## Solution sheet: strain along [0001] under uniaxial stress and the band gap of MgZnO2 (R-3m)

The target is a band gap of 2.33 eV for MgZnO2 (R-3m), within 0.01 eV. The setting to vary is the strain along [0001] under uniaxial stress. Each run uses PBE in VASP 6.6.1. The available settings are -1.2, 0, +1.2 and +2.4 %, and no others.

Start at 0 %. The result is 2.40 eV. Too high, and one run gives no direction. A second run follows at +1.2 %. It gives 2.33 eV. This is within the tolerance. The search ends.